## Search over biaxial strain in the (001) plane for a wanted volume per atom of In2AsP (P-4m2)

This workflow looks for the biaxial strain in the (001) plane that brings the volume per atom of In2AsP (P-4m2) to 26.96 Å³, allowing a deviation of 0.03 Å³, and answers the question with PBEsol calculations in VASP. The available settings are 0, +0.75, +1.5 and +2.25 %, and runs at any other setting are not possible.

The first run, at 0 %, gives 26.77 Å³. The value obtained so far is too low. Because stretching a crystal usually gives it more volume, the search moves to +1.5 %, which gives 27.12 Å³.

Drawing a straight line through the two most recent results puts the target near +0.81 %, so the next run uses the closest available setting, +0.75 %, and obtains 26.95 Å³. This result lies within the tolerance around the target of 26.96 Å³, so the search stops here after three runs.

Each run mentioned above appears in the table below, listed in the order of execution.

\begin{tabular}{lr}
\hline
strain (\%) & volume per atom (Å³) \\
\hline
0 & 26.77 \\
1.5 & 27.12 \\
0.75 & 26.95 \\
\hline
\end{tabular}